I wanted to find which of 12 crystals that contain gallium has a maximum zone-centre phonon frequency without LO shift of 659 cm⁻¹, within 20 cm⁻¹, calculating the maximum zone-centre phonon frequency without LO shift for one candidate at a time with HISS in the unnamed code. I start from the volume per atom of the candidates, which earlier calculations have already determined. The values are listed below.

| candidate | structure | volume per atom (Å³) |
|---|---|---|
| ScGaO3 | R-3c | 10.14 |
| Ga2Cu2Se3S | C2 | 20.99 |
| BaMgGa3 | I-4m2 | 23.62 |
| AlGaIn2Te4 | I-42m | 30.77 |
| AlGaIn2Se4 | I-42m | 25.93 |
| YGaO3 | R-3c | 10.78 |
| GaCuSe2 | I-42d | 21.82 |
| GaIn3N4 | P-43m | 14.04 |
| GaAgO2 | R-3m | 11.84 |
| LuGaO3 | R-3c | 10.60 |
| Ga2TeSeS | Cc | 27.30 |
| Y3GaO | Pm-3m | 20.53 |

Among crystals that contain gallium, earlier results indicate that a larger volume per atom usually comes with a lower maximum zone-centre phonon frequency without LO shift. This tells me which candidate to try. I began with LuGaO3, whose maximum zone-centre phonon frequency without LO shift I calculated as 770 cm⁻¹. The result is above the target. Next came GaIn3N4, with a larger volume per atom of 14.04 Å³, which gave 657 cm⁻¹. This crystal is the one I was looking for.